Calculations with PBEsol in VASP 6.6.1 determine which pressure brings the lattice parameter a of Nb4P2O (P-6m2) to 3.4415 Å, within 0.0040 Å. For this search, runs are limited to 0, 2, 4 and 8 GPa.

The first run, at 0 GPa, gives 3.4720 Å. 4 GPa is chosen next because the value so far is too high and pressure usually shortens the lattice parameters. It gives 3.4510 Å. The value approached the target but did not reach it. The next setting, 8 GPa, lies further on and gives 3.4316 Å. Between 4 GPa and 8 GPa there is no further setting, and the target of 3.4415 Å lies between their two results. Neither result is within the tolerance. The best available result is 3.4510 Å for 4 GPa. A straight line through both results crosses 3.4415 Å at about 6.0 GPa.

For reference, the runs described above are listed below in order of execution.

```
pressure (GPa)	a (Å)
0	3.4720
4	3.4510
8	3.4316
```